We searched among 9 crystals that contain chlorine for one with a maximum zone-centre phonon frequency without LO shift of 1233.0 cm⁻¹, within 40.0 cm⁻¹, calculating the maximum zone-centre phonon frequency without LO shift with PBE in the unnamed plane-wave code for one candidate at a time. The table below lists the mean nearest-neighbour distance of each candidate, as known from earlier calculations.

| candidate | structure | mean nearest-neighbour distance (Å) |
|---|---|---|
| Sr2SiN2Cl2 | C2/m | 2.278 |
| Ba2SiN2Cl2 | C2/m | 2.385 |
| GaAgAsCl | I2_12_12_1 | 2.465 |
| PbCl2 | rutile | 2.923 |
| Cs2RbCl3 | I4/mmm | 3.419 |
| NaLiBrCl | R3m | 2.745 |
| Cs2Rb2BrCl3 | P4mm | 3.561 |
| SrPb2Cl6 | I4/mmm | 2.792 |
| Li3AgBrCl3 | I4mm | 2.517 |

Among crystals that contain chlorine, earlier results indicate that a larger mean nearest-neighbour distance is mostly accompanied by a lower maximum zone-centre phonon frequency without LO shift. This relation was used to select the next candidate.

1. For the first candidate, GaAgAsCl, we obtain a maximum zone-centre phonon frequency without LO shift of 284.1 cm⁻¹.
2. The value falls short of the target, and we therefore selected Sr2SiN2Cl2, whose mean nearest-neighbour distance of 2.278 Å is smaller. Its calculation gives 1232.3 cm⁻¹.

This crystal is therefore the one sought, and the search ended after two runs.